# A target formation energy sought across crystals of space group C2/m

Out of 13 crystals of space group C2/m, the search looks for one with a formation energy of -2.16 eV/atom ± 0.08 eV/atom. Each candidate is calculated in turn with PBEsol in GPAW 26.7.0. Listed below is the mean atomic mass of each candidate, which is known beforehand.

| candidate | mean atomic mass (u) |
|---|---|
| AlInS3 | 47.6 |
| SnPb4S5 | 110.8 |
| Mg6ZnO7 | 23.1 |
| Cu2AgSn2 | 94.5 |
| Mg4Zn3O7 | 29.0 |
| Ti2SiGe | 49.1 |
| InBiOF5 | 54.3 |
| Pb6Te2SeS3 | 139.5 |
| Ba3Nb4Pb3S16 | 73.8 |
| KY2AgO4 | 48.6 |
| Cd5TeSe4 | 100.6 |
| Na2AlCoO4 | 24.5 |
| VMnSi4 | 36.4 |

In earlier results for crystals of space group C2/m, the formation energy was mostly higher when the mean atomic mass was higher. This tendency is used to select among the candidates.

For InBiOF5, the first crystal calculated, the formation energy is -2.03 eV/atom. The value is above the target. Next comes a crystal with a lower mean atomic mass: Ti2SiGe, at 49.1 u. Its result is -0.58 eV/atom. Against the guiding tendency, the value for Ti2SiGe is further from the target. The search continues, taking this into account, since the mean atomic mass is not decisive on its own. As the result exceeds the target, the next candidate should have a lower mean atomic mass. Mg6ZnO7, with 23.1 u, yields -2.57 eV/atom. The straight line through the two most recent results reaches the target at a mean atomic mass of about 28.5 u. Mg4Zn3O7, whose mean atomic mass of 29.0 u is nearest, yields -2.17 eV/atom. The result is close enough to -2.16 eV/atom, so this is the crystal that was looked for. The search took four runs.